The search covers 12 crystals with the antifluorite structure for a minimum optical phonon frequency of 141.6 cm⁻¹, within 7.0 cm⁻¹. Each candidate is run separately with SevenNet-l3i5 in SevenNet.

The table lists the mean nearest-neighbour distance of each candidate, as known from earlier calculations.

| candidate | mean nearest-neighbour distance (Å) |
|---|---|
| Ti2Ni | 2.524 |
| Al2Mo | 2.654 |
| Mg2Si | 2.754 |
| Ta2Ni | 2.555 |
| Pt2Si | 2.486 |
| Na2Se | 2.964 |
| Ba2Si | 3.497 |
| V2Ni | 2.402 |
| Li2O | 2.015 |
| Li2Se | 2.625 |
| Co2Si | 2.273 |
| Ni2Si | 2.300 |

The choice is guided by earlier results for crystals with the antifluorite structure: a larger mean nearest-neighbour distance has mostly come with a lower minimum optical phonon frequency.

First candidate: Al2Mo, with a minimum optical phonon frequency of 198.4 cm⁻¹. The result is too high. Next comes Na2Se, whose mean nearest-neighbour distance is larger (2.964 Å). It gives 146.5 cm⁻¹. This crystal is the one the search was looking for.